**Finding the thickness of a film with (11-20) faces that gives Al3GaSb2P2 (R3m) the ionisation energy I want**

Which thickness of a film with (11-20) faces brings the ionisation energy of Al3GaSb2P2 (R3m) to 4.978 eV, within 0.020 eV, can be answered with PBE calculations in Quantum ESPRESSO 7.5, and that is what was done here. Keep in mind that the available settings are limited to 4.2, 6.2, 8.3 and 10.4 Å.

The search begins at 4.2 Å, which gives 5.431 eV.

The first run used the setting at the very end of the range, and its result was too high, so the search continued with the settings on the only side left, beginning with 8.3 Å. It gave 5.072 eV.

Continuing in the same direction to 10.4 Å, since the previous step did not go far enough, gives 4.965 eV.

That falls within the tolerance, so no further runs are needed.

For reference, here are all the runs described above, in the order I made them:

| thickness (Å) | ionisation energy (eV) |
|---|---|
| 4.2 | 5.431 |
| 8.3 | 5.072 |
| 10.4 | 4.965 |